For WO3 (P6/mmm), a maximum zone-centre phonon frequency without LO shift of 1048 cm⁻¹ is wanted, within 3 cm⁻¹. The biaxial strain in the (11-20) plane that gives it is found from r2SCAN calculations in the unnamed plane-wave code. Runs are possible only at -2.4, -1.2, 0, +1.2 and +2.4 %.

The search is started at 0 %. The result is 988 cm⁻¹. This result is too low. To find the direction, a second run is needed. At +2.4 %, it gives 983 cm⁻¹.

The direction was wrong. A run on the other side, at -2.4 %, gives 1049 cm⁻¹. This lies within the tolerance of the target. The search is finished after three runs. Interpolated between runs, the exact value 1048 cm⁻¹ would lie at about -2.36 %.